### Share of Al replaced by In required for a given mean nearest-neighbour distance of MgAl (R-3m)

The aim is to find the share of Al replaced by In at which MgAl (R-3m) has a mean nearest-neighbour distance of 3.02 Å, within 0.01 Å. The mean nearest-neighbour distance is calculated with PBEsol in VASP 6.6.1. The available settings are restricted to 0, 25, 50, 75 and 100 %.

Starting point: 100 %, with a result of 3.07 Å. The first run used the outermost setting and gave a value that is too high. Only settings on one side remain, so the next run uses 50 %. It gives 3.02 Å. The run at 50 % gives 3.02 Å, which meets the target of 3.02 Å. The search is complete after two runs.